This search covers 15 crystals of three elements. The target is a mean nearest-neighbour distance of 2.78 Å, within 0.04 Å, and each candidate gets its own LDA run in CP2K.

Each candidate's mean atomic mass is given here:

```
candidate         structure  mean atomic mass (u)
Sc3AlN4              I4/mmm                 27.23
GaCuSe2            P6_3/mmc                 72.80
CdCu5O6                  Cm                 43.84
CdSiAs2                P3m1                 72.58
ZrTeSe                P-3m1                 99.27
Al4GaSb5               Imm2                 78.65
Sc2PBr               P4/mmm                 50.20
ZrSiC2                  R3m                 35.83
InBiSb             P6_3/mmc                148.52
B2AsN                    Pm                 27.64
CsCdCl3    cubic perovskite                 70.33
In5As4P               I-4m2                 90.48
Mg2SbS2            P6_3/mmc                 46.90
Sb2TeS2                R-3m                 87.05
TiGe2O6                C222                 32.12
```

We use a trend from earlier results for crystals of three elements: where the mean atomic mass is higher, the mean nearest-neighbour distance is mostly larger.

1. We calculate Mg2SbS2 first and get 2.55 Å.
2. Below target. CsCdCl3 has a higher mean atomic mass, 70.33 u, and gives 2.79 Å.

That matches 2.78 Å. The search ends after two runs.